We look for a crystal among 9 crystals that contain bismuth whose volume per atom is 12.195 Å³, to within 0.800 Å³. Each candidate is calculated in turn, using TPSS in VASP.

The table below lists the mean atomic mass of each candidate, which is already known.

| candidate | structure | mean atomic mass (u) |
|---|---|---|
| TaSi2BiO8 | I-4m2 | 48 |
| CaZrBi2 | R-3m | 137 |
| NbSi2BiO8 | I-4m2 | 41 |
| LiBi | P4/mmm | 108 |
| InBi | P4/mmm | 162 |
| BiSb | rock salt | 165 |
| TlBi2 | P6/mmm | 207 |
| BiSb | NiAs type | 165 |
| BiAsO4 | I-4 | 58 |

Within crystals that contain bismuth, the mean atomic masses and volumes per atom from earlier results mostly rise together. A higher mean atomic mass thus points to a larger volume per atom. This guides which candidate is tried next. First, InBi is calculated. The result is 29.364 Å³. The result exceeds the target. So we choose TaSi2BiO8, whose mean atomic mass is lower at 48 u. Its result is 11.697 Å³. This crystal fulfils the target of 12.195 Å³. The search is complete.